In this example we search 10 crystals of space group Pm for one with a minimum direct gap of 1.342 eV, within 0.060 eV. Each candidate's minimum direct gap is calculated in turn with LDA in CP2K. Earlier calculations provide the following values of the mean nearest-neighbour distance for the candidates.

| candidate | mean nearest-neighbour distance (Å) |
|---|---|
| Si3Sn | 2.3725 |
| Mo4Te7S | 2.6265 |
| Al2GaInN4 | 1.9081 |
| Bi2Sb2Te2Se3S | 2.8415 |
| Al8As3P5 | 2.3656 |
| In8Se7S | 2.6062 |
| TiCdH2O4 | 1.4013 |
| MgGaInSnN4 | 2.0056 |
| Bi3SbTe3Se3 | 2.9043 |
| Sb4Se3S3 | 2.5963 |

In earlier results for crystals of space group Pm, the mean nearest-neighbour distance and the minimum direct gap mostly move in opposite directions, with a larger mean nearest-neighbour distance going with a smaller minimum direct gap. This tells us which candidate to pick.

1. We begin with TiCdH2O4, which gives a minimum direct gap of 2.450 eV.
2. Since the value is too high, we look for a larger mean nearest-neighbour distance. MgGaInSnN4 has 2.0056 Å, and its result is 0.686 eV.
3. Using a linear estimate from the last two results, the target should lie at a mean nearest-neighbour distance of about 1.7809 Å. The nearest candidate left is Al2GaInN4, at 1.9081 Å, which gives 1.793 eV.

It is worth pausing to see why we stop here. The guiding rule, together with what we have calculated, tells us that mean nearest-neighbour distance ought to lie between 1.9081 Å and 2.0056 Å. When we check the remaining candidates, none of them does. The best result we obtained was for Al2GaInN4, at 1.793 eV, after three runs in all.